### Search for a target effective hole mass among crystals that contain tin

The aim is to find which of 8 crystals that contain tin has an effective hole mass of 1.5 mₑ, within 0.1 mₑ. The effective hole mass is calculated with revPBE+D3(BJ) in CP2K, one candidate at a time. From earlier calculations, the minimum direct gap is known for every candidate. The values are shown below.

```
candidate   structure  minimum direct gap (eV)
Rb2SnPbBr6     P4/mmm                     0.92
ZnSnP2          I-42d                     1.05
Rb2SnPbCl6     P4/mmm                     1.34
SiGeSn2O8        P2/m                     1.10
Si2SnO6            C2                     3.64
SnPbAsP           R3m                     0.71
Si2GeSnO8        Pmmm                     2.06
Mg2GeSnO6          R3                     3.13
```

For crystals that contain tin, earlier results show a general trend: where the minimum direct gap is larger, the effective hole mass is mostly larger. This trend guides the choice.

The calculation for Rb2SnPbBr6, the first candidate, gives 0.1 mₑ. The value falls short of the target. The next choice is Si2GeSnO8, which has a larger minimum direct gap of 2.06 eV, and the calculation gives 1.5 mₑ. This is close enough to the target of 1.5 mₑ, and the search among the crystals ends here.